The volume per atom of TiTaNbN3 (Imm2) as a function of biaxial strain in the (010) plane: locating a target value

At what biaxial strain in the (010) plane does the volume per atom of TiTaNbN3 (Imm2) reach 10.403 Å³, to within 0.040 Å³? We answer this with PBEsol calculations in VASP 6.6.1. Since calculations could be done at 0, +1.2, +2.4 and +3.6 % only, the question must be answered among these values.

The search opens with a run at 0 %, which gives 10.124 Å³. With the value too low, the relevant fact is that stretching a crystal usually gives it more volume. Accordingly the next run uses +1.2 %, giving 10.322 Å³. The last step went the right way but not far enough, so we move on to +2.4 %. It gives 10.521 Å³. The results for the adjacent settings +1.2 % and +2.4 % straddle 10.403 Å³, and neither is close enough. Of the two, +1.2 % is nearer, giving 10.322 Å³. Drawing a straight line between the two results, one would expect to reach the target at about +1.7 %.

The complete sequence of runs is set out in the following table.

```
strain (%)	volume per atom (Å³)
0	10.124
1.2	10.322
2.4	10.521
```